## The thickness of a film with (100) faces at which TaPd8 (I4/mmm) reaches a given mean nearest-neighbour distance

The target is a mean nearest-neighbour distance of 2.70 Å for TaPd8 (I4/mmm), within 0.01 Å. The setting to vary is the thickness of a film with (100) faces. Each run uses EAM in LAMMPS 22 Jul 2025. Runs are possible only at 4.1, 8.2, 12.4 and 16.5 Å.

The first run is at 12.4 Å. It gives 2.72 Å.

The result is too high. To find which way to go, the next run is at 8.2 Å. It gives 2.70 Å. This meets the target. At 8.2 Å the value is 2.70 Å.